Aim of these runs: find the pressure at which the volume per atom of CdBi2S4 (I-42d) comes to 20.67 Å³ within 0.09 Å³. Method: PBE, program: Quantum ESPRESSO 7.5. Runs are possible at 0, 2, 4, 6 and 8 GPa only, so I have to work with those points.

The first setting I try is 0 GPa. Result: 27.03 Å³. The last result is too high, and pressure lowers the volume per atom. I therefore chose 4 GPa as the next setting. Result: 24.61 Å³. Closer, but not there yet. I go on to 6 GPa, which gives 20.88 Å³. That moved the right way but not far enough, so I go further, to 8 GPa. It gives 20.42 Å³. Between 6 GPa and 8 GPa there is no further setting to try. Their results bracket 20.67 Å³, but neither falls within the tolerance. I note 6 GPa as the closest, with 20.88 Å³, and a linear estimate of about 6.9 GPa for where 20.67 Å³ would be reached.